### Looking for a crystal with a chosen density among crystals that contain antimony

In this part I wanted to find out which of 13 crystals that contain antimony has a density of 6.7 g/cm³, within 0.2 g/cm³. I calculated the density for one candidate at a time with PBE+D3(BJ) in VASP 6.6.1.

Since the mean atomic mass was already available for all candidates, I collected it in this table.

```json
[
  {"candidate": "BiSbI3Cl3", "structure": "P3", "mean atomic mass (u)": 102.2},
  {"candidate": "BiSbTe3", "structure": "R-3m", "mean atomic mass (u)": 142.7},
  {"candidate": "CuSbPBr", "structure": "P3m1", "mean atomic mass (u)": 74.0},
  {"candidate": "NbBi2SbF2", "structure": "P-6m2", "mean atomic mass (u)": 111.8},
  {"candidate": "SbAsS3", "structure": "Pmn2_1", "mean atomic mass (u)": 58.6},
  {"candidate": "NaNbSb2O6", "structure": "P4mm", "mean atomic mass (u)": 45.5},
  {"candidate": "ScSbTeSe2", "structure": "P2/m", "mean atomic mass (u)": 90.5},
  {"candidate": "Ga3SbTe6", "structure": "R3m", "mean atomic mass (u)": 109.7},
  {"candidate": "Cu2BiSbS4", "structure": "P2_1/m", "mean atomic mass (u)": 73.3},
  {"candidate": "Al2SbAsO8", "structure": "P222", "mean atomic mass (u)": 31.6},
  {"candidate": "BiSb3Te2Se4", "structure": "Pm", "mean atomic mass (u)": 114.5},
  {"candidate": "BiSbS3", "structure": "Cm", "mean atomic mass (u)": 85.4},
  {"candidate": "Ca6Sb3Br2Cl", "structure": "P31m", "mean atomic mass (u)": 66.8}
]
```

Among crystals that contain antimony, a higher mean atomic mass mostly goes with a higher density, according to earlier results. This helped me decide which candidate to try.

For BiSbS3, the first candidate, I got a density of 5.8 g/cm³. Because the result was too low, I looked for a higher mean atomic mass and chose BiSbI3Cl3 at 102.2 u. I got 4.7 g/cm³. The result for BiSbI3Cl3 moved away from the target, against the rule of thumb, so the mean atomic mass is clearly not all that matters. I continued the search anyway. To bring the result up, I went to BiSbTe3, which has a higher mean atomic mass (142.7 u). Its result was 7.3 g/cm³. The value was too high. I therefore picked BiSb3Te2Se4, with a lower mean atomic mass of 114.5 u, and got 6.7 g/cm³. So this is the crystal I was searching for, and I stopped at this point.